Using PBEsol in GPAW, we search for the pressure at which the density of Rb2HgF4 (I4/mmm) equals 5.16 g/cm³ within 0.01 g/cm³. Runs are possible only at 0, 0.5, 1, 1.5 and 2 GPa.

Run 1 at 0.5 GPa gives 5.23 g/cm³. It is known that pressure raises the density. With the value too high, the next setting is 0 GPa, and it gives 5.16 g/cm³. That lies within tolerance of the target of 5.16 g/cm³. The search ends after two runs.